The biaxial strain in the (001) plane that gives ZrTiO4 (I-4m2) a chosen density

The question here is at which biaxial strain in the (001) plane the density of ZrTiO4 (I-4m2) reaches 4.309 g/cm³, within 0.005 g/cm³. It is answered with PET-MAD-S 1.6 calculations in UPET. For this question the available runs cover -1, 0, +1 and +2 % only.

A first calculation at 0 % returns 4.374 g/cm³. The value so far is too high, and since stretching a crystal usually lowers its density, the next setting to try is +2 %, which gives 4.309 g/cm³. The value is close enough to the target of 4.309 g/cm³, which ends the search after two runs.